Finding the right pressure for a target density in La2SnS2N2 (P-6m2)

At which pressure does the density of La2SnS2N2 (P-6m2) come to 5.540 g/cm³, within 0.010 g/cm³? I tried to answer this with PBE calculations in Quantum ESPRESSO. I could only run the calculations at 0, 1, 2 and 3 GPa, so the answer has to come from those settings.

I started at 2 GPa and got 5.674 g/cm³. So far the value was too high. It is well established that pressure raises the density, so the next setting to try was 0 GPa, and it gave 5.542 g/cm³. This falls within the tolerance, and I stopped there.